We look for a crystal among 14 crystals of two elements with a minimum direct gap of 1.515 eV. A result within 0.200 eV counts. Each candidate is calculated on its own with RS-DDH in VASP. The relaxation of the structures was done beforehand, with r2SCAN.

We already know the mean atomic mass for all candidates. The table shows these values.

```
candidate    structure  mean atomic mass (u)
AlN           P4_2/mnm                    20
CdTe       zinc blende                   120
TeO3              R-3c                    44
GaP        zinc blende                    50
GaP           wurtzite                    50
HfO2              Pnma                    70
HfSe2           Pca2_1                   112
AlAs       zinc blende                    51
SiO2          I4_1/amd                    20
MoN2          P6_3/mmc                    41
TiO2              Pbca                    27
AlAs          P4_2/mnm                    51
GaS               Pnnm                    51
HfS2            Pca2_1                    81
```

Among crystals of two elements, a higher mean atomic mass mostly goes with a smaller minimum direct gap. This is known from earlier results. It guided my choice. Our first candidate is GaP (wurtzite), with a calculated minimum direct gap of 2.088 eV. That value is too high. We move to a higher mean atomic mass and take AlAs (P4_2/mnm), whose mean atomic mass is 51 u. The result is 2.240 eV. For AlAs (P4_2/mnm), the result went the wrong way. The rule of thumb does not hold here. The mean atomic mass alone does not decide the result. The search goes on. Since the result is too high, we look for a higher mean atomic mass. HfS2 has 81 u. Its result is 2.039 eV. Since the result is too high, we look for a higher mean atomic mass. HfSe2 has 112 u. Its result is 1.584 eV. This is within the tolerance of the target. So this is the crystal we were looking for.